**Finding the biaxial strain in the (100) plane that gives BaCoSO (Cmcm) the density I want**

To find the biaxial strain in the (100) plane at which BaCoSO (Cmcm) has a density of 5.276 g/cm³ (within 0.010 g/cm³), I ran a series of PBE calculations with Quantum ESPRESSO. Runs are only possible at -2, -1, 0, +1 and +2 %, so the answer has to come from one of those settings.

A first calculation at -1 % comes out at 5.315 g/cm³. The value so far is too high, and since stretching a crystal usually lowers its density, the next setting to try is 0 %, which gives 5.244 g/cm³. The target of 5.276 g/cm³ lies between the results for -1 % and 0 %, which are neighbouring settings, but neither result is within the tolerance. The closest is 0 % at 5.244 g/cm³, and a straight line between the two results would reach the target at about -0.5 %.